The search covers 12 crystals that contain chromium. The target is a bulk modulus of 217.8 GPa with a tolerance of 7.0 GPa, and each candidate is calculated singly with r2SCAN in VASP 6.6.1.

The table below lists the volume per atom for each candidate. These values come from earlier calculations.

| candidate | volume per atom (Å³) |
|---|---|
| CrB3 (R-3m) | 7.900 |
| BaCrO3 (cubic perovskite) | 12.054 |
| Cr2CdSe4 (spinel) | 22.557 |
| VCr3 (Fm-3m) | 11.640 |
| CrSi2 (P6_422) | 11.587 |
| CrB2 (P6/mmm) | 7.870 |
| HfCr3N4 (Pm-3m) | 9.895 |
| HfCrC2 (P4/mmm) | 10.952 |
| CrAgS2 (R3m) | 18.286 |
| ZrCr2 (cubic Laves) | 14.867 |
| TiCr3N4 (Pm-3m) | 9.209 |
| CrSi2 (I4/mmm) | 11.613 |

In crystals that contain chromium, the bulk modulus and the volume per atom have mostly varied in opposite directions in earlier results. The search relies on this tendency when choosing candidates.

The search starts with CrAgS2, which gives 86.3 GPa. The value falls short of the target, so the search moves to a smaller volume per atom. The next candidate, TiCr3N4, has 9.209 Å³. It yields 274.8 GPa. Drawing a straight line through the two latest results gives a volume per atom of roughly 11.954 Å³. Among those left, BaCrO3 lies nearest, at 12.054 Å³. It yields 180.1 GPa. The last two results define a straight line that meets the target at a volume per atom near 10.921 Å³. The candidate HfCrC2, with 10.952 Å³, comes closest. The calculation gives 229.0 GPa. A straight line through the last two results puts the target at a volume per atom of about 11.204 Å³. Of the remaining candidates, CrSi2 (P6_422) comes nearest, with 11.587 Å³. It gives 219.8 GPa. With this result the sought crystal is found. The search is complete.